We seek the biaxial strain in the (010) plane at which CrSb2 (Pnn2) attains a maximum atomic spin moment of 3.01 μB to within 0.01 μB, determining it through r2SCAN calculations in VASP. All crystals were first relaxed at the PBE level, and these structures were then used throughout. Only the settings -3, -1.5, 0, +1.5 and +3 % are accessible to the calculations, which restricts the comparison to these points.

The first run, at 0 %, gives 3.11 μB. Being too high, the value calls for a second run to find the direction, and at +3 % this yields 3.22 μB. Drawing a straight line through the last two points suggests roughly -2.7 %, so the run is made at the nearest setting, -3 %, which yields 3.01 μB. With 3.01 μB at -3 %, the target of 3.01 μB is met after three runs.